**A search over the share of As replaced by N for a target effective electron mass of Al2Ga3InAs6 (P31m)**

Using SIESTA at the AM05 level, I search for the share of As replaced by N that brings the effective electron mass of Al2Ga3InAs6 (P31m) to 0.21 mₑ, with a tolerance of 0.01 mₑ. All structures were relaxed with PBEsol prior to the calculations reported here. I could only run calculations at 33.3, 66.7, 83.3 and 100 %, so the answer is restricted to these settings.

A first calculation at 66.7 % results in 0.13 mₑ. Since the result is too low and one run does not indicate the direction, I add a run at 83.3 %, which gives 0.17 mₑ. From a linear estimate based on the last two runs, I expect the target near 100 %. I run the closest available setting, 100 %, and obtain 0.21 mₑ. This is close enough to 0.21 mₑ to meet the tolerance, and I stopped there.